# Which of the crystals of three elements has the wanted minimum direct gap?

Which crystal has a minimum direct gap of 1.9 eV, within 0.2 eV? There are 14 crystals of three elements to choose from. We calculate the minimum direct gap for one at a time, with rSCAN in VASP. The crystal structures were relaxed beforehand with r2SCAN. Each candidate comes with a known mean atomic mass, shown in the table.

```
candidate	structure	mean atomic mass (u)
LaScO3	C2/m	46.4
Cd6Se5S	Cm	91.8
KAgBr2	P-3m1	76.7
CaMg2Sb2	P-3m1	66.4
HfTiO4	P2_12_12	48.4
Si5GeSn2	Cmm2	56.3
Ga2BP3	Cmc2_1	40.5
NaScF4	P-6	24.0
GaInP2	R3m	61.6
LaScO3	P3m1	46.4
Na2TaO3	C2/m	45.8
Sr2Nb2O7	C2/m	43.0
Al6Sb5As	Cm	70.5
ZrSnS4	Imma	56.4
```

Among crystals of three elements, a higher mean atomic mass mostly goes with a smaller minimum direct gap. This is known from earlier results, and it guides our choice. Start with LaScO3 (P3m1). Its minimum direct gap is 4.1 eV. The result lies above the target. So we turn to CaMg2Sb2, which has a higher mean atomic mass of 66.4 u. Its value is 1.9 eV. This crystal meets the target of 1.9 eV. We stop after two runs.